At which biaxial strain in the (010) plane does the volume per atom of ZrTiH2 (Pmmm) reach 11.35 Å³, within 0.03 Å³? We answer this with PBE calculations in ABINIT 10.8.3. Only the settings -2, -1, 0, +1 and +2 % are available for runs.

We start at +2 % and get 11.87 Å³. The current value is too high. Since stretching a crystal usually gives it more volume, we choose 0 %, and the result is 11.59 Å³. A straight line through the last two runs reaches the target at about -1.7 %. The nearest available setting is -2 %, which gives 11.35 Å³. This is within the tolerance, so the search stops here.